Using SevenNet-l3i5+D3(BJ) in SevenNet, I look for the strain along [0001] under uniaxial stress at which La2O3 (P-3m1) reaches a transverse strain of −0.235 %, within 0.050 %. Available settings: -2, -1, +1 and +2 %. Calculations at other settings are not possible.

I start at −1 % and obtain 0.248 %. My current result is too high, and a crystal that is stretched in one direction usually shrinks across it. I therefore chose +2 % and obtained −0.483 %. Fitting a straight line to the last two runs, I expect the target near +1.0 %. The run at +1 %, the nearest option, gives −0.246 %. This meets the target within the tolerance, which ends the search after three runs.